I look for a maximum gap near the Fermi level of 0.601 eV, within 0.100 eV, among 16 antimony-doped crystals. Each candidate is calculated separately with PBEsol in the unnamed plane-wave code. From previous calculations, the candidates have the following distances to the site's neighbours:

```
candidate    crystal structure                                                                defect  mean distance to neighbours (Å)
Na2Ge3P3                  C2/m                                            Sb-doped, cell of 48 atoms                            2.652
Ba2ZrSnO6                Fm-3m                                            Sb-doped, cell of 40 atoms                            2.109
KZn2BBr2O3                 R32                                            Sb-doped, cell of 63 atoms                            2.242
SiGe                     P-6m2  Sb-doped, +0.8% biaxial strain in the (0001) plane, cell of 36 atoms                            2.600
Ge2SnO6                   C2/c                                            Sb-doped, cell of 36 atoms                            2.110
MgZnCd2Te4                Amm2                                            Sb-doped, cell of 32 atoms                            2.715
CdCu2SiS4               Pmn2_1                                            Sb-doped, cell of 32 atoms                            2.513
La2MgGeO6                  R-3                                            Sb-doped, cell of 70 atoms                            2.073
Na2In3AgS6                C2/m                                            Sb-doped, cell of 36 atoms                            2.886
OsAs2                     Pnnm                                            Sb-doped, cell of 24 atoms                            2.581
Bi2O3                     P31c                                            Sb-doped, cell of 40 atoms                            2.015
Cu2AgPS4                Pmn2_1                                            Sb-doped, cell of 32 atoms                            2.531
Mg2Pb4Se3S3                 Cm                                            Sb-doped, cell of 24 atoms                            3.036
Nb2O5                     C2/c                                            Sb-doped, cell of 42 atoms                            1.995
ScInSi2O7                   C2                                            Sb-doped, cell of 33 atoms                            2.016
Si2Ge3SnN8                 R3m                                            Sb-doped, cell of 28 atoms                            2.103
```

Earlier results for antimony-doped crystals show that those with a larger distance to the site's neighbours mostly have a smaller maximum gap near the Fermi level. I use this to choose candidates.

The first calculation, for Sb-doped ScInSi2O7, gives 1.986 eV. Too high. Moving to a larger distance to the site's neighbours, the next choice is Sb-doped CdCu2SiS4 (2.513 Å), which yields 0.676 eV. This crystal fits, which ends the search.